At which strain along [001] under uniaxial stress does the mean nearest-neighbour distance of VCoSi (half-Heusler) come to 2.353 Å, within 0.001 Å? We answered this with PBE calculations in VASP. Only 0, +1, +2 and +3 % are available as settings for the runs.

At +3 %, the result is 2.356 Å.

The current result is too high. Because stretching a crystal usually moves its atoms apart, the search moved to +2 %, which gave 2.353 Å.

This is within the tolerance, and the search ends.